This memo records a search for the biaxial strain in the (001) plane at which In8AsP7 (Fmm2) reaches a mean nearest-neighbour distance of 2.557 Å, give or take 0.001 Å. All runs use PET-OMAD-S in UPET. The settings open to me are -1, 0, +1 and +2 %. Nothing in between can be run.

My first setting was 0 %, which gives 2.549 Å. It is known that stretching a crystal usually moves its atoms apart. The value I have is too low, so I stepped to +1 % on the appropriate side and obtained 2.557 Å. The result is within tolerance of the target, so no further runs are needed. Total: two runs.